I sought the biaxial strain in the (11-20) plane at which the minimum direct gap of Ba2TeO (R-3m) reaches 1.448 eV within 0.004 eV, using LDA calculations in FLEUR MaX-R8.1. I took the crystal structures from earlier relaxations performed with PBE. Calculations can be carried out only at the following settings: -0.75, 0, +0.75 and +1.5 %.

My first run used +1.5 % and gave a value of 1.316 eV. My first run, at an end of the range of settings, fell short of the target. With every remaining setting on one side of it, I continued with +0.75 % and obtained 1.376 eV. A straight line through the last two runs reaches the target at about −0.15 %. The nearest available setting is 0 %, which gave 1.440 eV. This step went the right way but fell short, so the next run used −0.75 %. It gave 1.451 eV. This is close enough to 1.448 eV to fall within the tolerance, so no further runs were needed. From the runs performed, I estimate that exactly 1.448 eV corresponds to about −0.545 %.